Locating a chosen maximum zone-centre phonon frequency without LO shift among crystals of space group Fdd2

This search looks for a maximum zone-centre phonon frequency without LO shift of 305.95 cm⁻¹, within 5.00 cm⁻¹, among 10 crystals of space group Fdd2. Each candidate is calculated in turn with PET-OMat-S in UPET. Earlier calculations give the bulk modulus of each candidate, as listed below.

| candidate | bulk modulus (GPa) |
|---|---|
| WSiGe | 186.39 |
| Ca2AlPd2 | 56.00 |
| CoCuSb4 | 79.72 |
| Sr3As2 | 28.03 |
| FeCoSb4 | 92.58 |
| TiAlAs | 108.74 |
| MoSiGe | 169.91 |
| Nb3AsP2 | 176.02 |
| Eu2AlPd2 | 58.16 |
| TiGaSb | 90.46 |

The choice of candidates follows a trend in earlier results for crystals of space group Fdd2. There, a higher bulk modulus mostly comes with a higher maximum zone-centre phonon frequency without LO shift. Sr3As2 is calculated first. The result is 163.94 cm⁻¹. The result undershoots. A higher bulk modulus should help, so we take MoSiGe (169.91 GPa). It returns 363.58 cm⁻¹. The value lies above the target, so we move to a lower bulk modulus. TiAlAs has 108.74 GPa and gives 359.62 cm⁻¹. The result is too high. We therefore pick a crystal with a lower bulk modulus: Eu2AlPd2, at 58.16 GPa. It gives 302.48 cm⁻¹. The target, 305.95 cm⁻¹, is thus met by this crystal. In total the search took four runs.